Among 9 films with (111) faces, which one reaches a surface energy of 1.618 J/m² within 0.060 J/m²? The surface energy is calculated for a single candidate at a time, using PBEsol in VASP. From earlier calculations, the mean nearest-neighbour distance of each candidate is already known, and the table below lists these values.

```
candidate   crystal structure    film  mean nearest-neighbour distance (Å)
LuGa3(111)         Cu3Au type   4.8 Å                                2.668
AgPt3(111)         Cu3Au type   6.8 Å                                2.750
TiAg3(111)         Cu3Au type   7.1 Å                                2.846
Fe3Pt(111)         Cu3Au type   6.4 Å                                2.574
NiCu3(111)         Cu3Au type   6.1 Å                                2.477
YSn3(111)          Cu3Au type   5.4 Å                                3.247
Cd3Ni(111)         Cu3Au type   4.7 Å                                2.695
CeO2(111)            fluorite  12.5 Å                                2.315
Fe3Ni(111)         Cu3Au type   8.0 Å                                2.452
```

Earlier results for films with (111) faces show that those with a larger mean nearest-neighbour distance mostly have a lower surface energy, and we use this to guide the choice.

Our first choice is Fe3Pt(111). Its surface energy is 2.251 J/m². Too high, so we move to a larger mean nearest-neighbour distance and try AgPt3(111) (2.750 Å). Its result is 1.610 J/m². This crystal meets the target of 1.618 J/m² within the tolerance, which ends the search after two runs.